The question is which pressure brings the lattice parameter a of Hf2Ti3O10 (R-3m) to 3.5078 Å, within 0.0030 Å. It is answered by PBE calculations carried out with CP2K. Runs are available at 0, 5, 10 and 15 GPa and at no intermediate or further settings.

The run at 10 GPa is the first and gives 3.4660 Å.
It is known that pressure usually shortens the lattice parameters. With the current value too low, this points to 0 GPa as the next setting. The run gave 3.5086 Å.
The result is within the tolerance, which ends the search. In total, two runs were needed.
An interpolation between the runs gives about 0.19 GPa for exactly 3.5078 Å.